At what biaxial strain in the (0001) plane is the density of Zr2CN (R-3m) 7.048 g/cm³, to within 0.010 g/cm³? We find out with PBEsol calculations in GPAW 26.7.0. Runs are possible only at -1, -0.5, 0, +0.5 and +1 %.

At 0 %, the first result is 7.077 g/cm³. The value so far is too high. Since stretching a crystal usually lowers its density, the next run uses +1 %. It gives 6.982 g/cm³. The last two runs, joined by a straight line, point to about +0.31 %. The next run, at +0.5 %, the nearest available setting, gives 7.029 g/cm³. No setting reaches 7.048 g/cm³ within the tolerance. 0 % and +0.5 % are neighbours, and their results bracket the target, but neither lies within the tolerance. The closest is +0.5 %, with 7.029 g/cm³. A straight line between the two results reaches 7.048 g/cm³ at about +0.30 %.

This table collects the runs described above and keeps their original order.

| strain (%) | density (g/cm³) |
|---|---|
| 0 | 7.077 |
| 1 | 6.982 |
| 0.5 | 7.029 |